The search looks for the pressure that brings the lattice thermal conductivity at 300 K of GaAlN2 (P3m1) to 200.0 W/(m K) within 2.0 W/(m K), using PBEsol calculations in VASP 6.6.1. The available settings are 0, 3, 6, 9 and 12 GPa. Runs at other settings are not possible.

The search starts at 0 GPa with a result of 168.7 W/(m K). Result of the first run, at the edge of the range: too low. The search therefore moves to the only side left and runs 3 GPa, obtaining 182.8 W/(m K).

From a straight line through the last two results, the target lies near 6.7 GPa. At 6 GPa, the closest available setting, the result is 194.5 W/(m K). The direction was right but the step too short. Going further, to 9 GPa, gives 204.6 W/(m K). Neither of the neighbouring settings 6 GPa and 9 GPa gives a result within the tolerance, although 200.0 W/(m K) lies between their results. The nearer result is that of 9 GPa, 204.6 W/(m K). The target would be reached at about 7.6 GPa on a straight line between them.